This part records a search among 10 crystals of space group C2 for a band gap of 2.419 eV, within 0.200 eV. Each candidate was calculated on its own with r2SCAN+rVV10 in VASP. The structures used here had already been relaxed with PBEsol. I already had the mean atomic mass of each candidate. The list follows.

```
candidate,mean atomic mass (u)
ZrSi3O8,25
Si3GeO8,24
LaYTaNbO8,52
TaNbAl6,54
La4SeSO12,48
AgAuSb3,134
ZnHgSiSe2S2,74
LaLuTa2O8,67
TiGe2O6,32
In2Ag2Te3Se,113
```

I chose candidates using a trend from earlier results for crystals of space group C2. Within this group, a higher mean atomic mass is mostly accompanied by a smaller band gap.

First I calculated AgAuSb3 and got 0.000 eV. The value lies below the target, so I went on to In2Ag2Te3Se, whose mean atomic mass is lower (113 u). It gave 0.444 eV. The result was below the target, so the next run was ZnHgSiSe2S2, with its lower mean atomic mass of 74 u. It gave 1.436 eV. From a linear estimate through the last two results, the target lies near a mean atomic mass of 35 u. The closest remaining candidate is TiGe2O6, at 32 u. It gave 4.742 eV. A straight line through the last two results puts the target at a mean atomic mass of about 62 u. Of the candidates left, LaLuTa2O8 comes nearest with 67 u, and it gave 4.437 eV. The search ended with no crystal found. From the rule I followed and the values collected so far, I expected the mean atomic mass of the wanted crystal to fall between 67 u and 74 u. No candidate left untried has a mean atomic mass in that interval. Of the crystals I did compute, ZnHgSiSe2S2 came closest, with 1.436 eV.